Shortest interatomic distance of Lu (hcp) as a function of pressure

For Lu (hcp), the pressure is varied until the shortest interatomic distance reaches 3.368 Å, within 0.005 Å. Each value comes from PBE in the unnamed plane-wave code. Only the settings -2, -1, 0, 0.9, 2.1, 4.5, 9, 15, 22.5 and 30 GPa are available for runs.

Starting at 0 GPa, the result is 3.400 Å. The current result is too high, and pressure usually brings the atoms closer together. The search therefore moves to 9 GPa and obtains 3.233 Å. A linear estimate from the last two points puts the target near 1.72 GPa. We run at 2.1 GPa, the closest setting, and get 3.352 Å. A straight line through the two latest runs hits the target near 1.17 GPa, so the next run is at 0.9 GPa. It gives 3.378 Å. Between 0.9 GPa and 2.1 GPa there is no further setting, and the target 3.368 Å lies between their results. Neither is within the tolerance. The closest result is 3.378 Å, from 0.9 GPa. Interpolating linearly, the target would be met at about 1.36 GPa.